Here is the question. Which of these 9 crystals that contain cadmium has a band gap of 0.329 eV, within 0.050 eV? We calculate the band gap one candidate at a time, with PBEsol+U in Quantum ESPRESSO 7.5. The structures were relaxed beforehand. That was done with r2SCAN.

Each candidate comes with a known mean atomic mass. The table shows these values.

```
candidate   structure  mean atomic mass (u)
Mg3CdO4         P-4m2                    31
MgCd2Te3         P3m1                   105
MnCdSe2           R3m                    81
MnCdTe2           R3m                   106
Zn3CdO4         P-4m2                    47
MgZnCdO3           Cm                    42
MgCdMo2O8          P2                    38
GaIn3Cd2O8       R-3m                    55
MgZn2CdO4          Pm                    41
```

We can lean on earlier results for crystals that contain cadmium. In those, the band gap is mostly smaller where the mean atomic mass is higher. So we pick candidates with that in mind.

1. We start with GaIn3Cd2O8. The result is 0.978 eV.
2. The result is too high, so the next mean atomic mass should be higher. MnCdSe2 has 81 u. It gives 0.341 eV.

This meets 0.329 eV within the tolerance. So the search has found its crystal.